**A search among films that contain titanium for a chosen electron affinity**

Goal: an electron affinity of 5.30 eV, to within 0.10 eV. The candidates are 10 films that contain titanium. r2SCAN+rVV10 calculations in the unnamed plane-wave code are run for one at a time. Earlier calculations give the band gap of each candidate. The table lists them.

```
candidate           crystal structure    film  band gap (eV)
HfTiO4(100)                      C2/m   5.1 Å          3.230
ZrTi3O8(100)                     Cmmm   9.9 Å          1.917
TiGeO4(100)                      Cmmm   6.4 Å          3.249
Ti3Pb2O8(110)                    C2/m  10.6 Å          2.702
TiNiGe(110)              half-Heusler  11.9 Å          0.283
ZrTiO4(100)                      Pmma   7.8 Å          2.825
KLaTi2O6(100)                   I-42m   8.2 Å          2.720
KLaTiO4(100)                   P4/nmm   3.8 Å          4.061
Cs2TiBr3Cl3(11-20)                R3m   3.7 Å          2.261
MgTiO3(0001)                      R-3   4.6 Å          3.932
```

For films that contain titanium, earlier results help. When the band gap is larger, the electron affinity is mostly smaller. The choice follows this trend. Candidate one is KLaTi2O6(100). Its calculated electron affinity is 3.72 eV. Below target, so the search turns to a smaller band gap. ZrTi3O8(100) has 1.917 eV and gives 5.74 eV. The linear estimate is a band gap of about 2.092 eV. Nearest among the rest is Cs2TiBr3Cl3(11-20), with 2.261 eV. Its result is 4.49 eV. Summary of the search: three runs in total, and no crystal found. Judging by the results and the guiding rule, the wanted band gap lies between 1.917 eV and 2.261 eV. No untried candidate has a value in this interval. Nearest was ZrTi3O8(100), with 5.74 eV.